The aim is to find the strain along [11-20] under uniaxial stress at which the Fermi velocity of Ag2O (CdI2 type) reaches 3.510 ×10⁵ m/s, to within 0.004 ×10⁵ m/s. This is answered with PBE calculations in Quantum ESPRESSO. The available runs are restricted to -2, -1, 0, +1 and +2 %.

At 0 %, the starting point, the result is 3.495 ×10⁵ m/s. The value is too low. With only one point there is no indication of direction, so a second run follows at -1 %, giving 3.471 ×10⁵ m/s. A straight line through the last two runs reaches the target at about +0.6 %. The nearest available setting is +1 %, which gives 3.512 ×10⁵ m/s. With this the target of 3.510 ×10⁵ m/s is met to within tolerance, and no further runs are needed.